The band gap of crystals that contain titanium: a search for a target value

The task is to find, among 9 crystals that contain titanium, one whose band gap equals 5.3 eV within 0.2 eV. Calculations with HSE06 in VASP 6.6.1 are done one candidate at a time. A prior relaxation with PBEsol provided the crystal structures. For every candidate, the mean atomic mass is already known. The table lists it.

```
candidate  structure  mean atomic mass (u)
TiCO4           Cmmm                 20.65
ZrTiGe2O6       Pmm2                 38.03
Ba2TiRuO6     P4/mmm                 51.96
TiSiCO6           P2                 20.44
NaTi2PC         P4mm                 32.34
TiSn3O8        I-42m                 44.33
TiGe2O6         C2/c                 32.12
HfTiO4          Pmmm                 48.39
Li2TiF6     P4_2/mnm                 19.53
```

Among crystals that contain titanium, a higher mean atomic mass mostly goes with a smaller band gap. We use this to guide the search.

We begin with NaTi2PC. The result is 0.0 eV. This is too low. The next candidate should have a lower mean atomic mass. We take Li2TiF6, with a mean atomic mass of 19.53 u. It gives 6.7 eV. Drawing a straight line through the last two points, we expect the target at a mean atomic mass of roughly 22.21 u. We take TiCO4 (20.65 u), the nearest remaining. The result is 1.0 eV. Too low. We move to a lower mean atomic mass and select TiSiCO6, with 20.44 u. There the value is 5.4 eV. The search is complete after four runs. This is the crystal sought.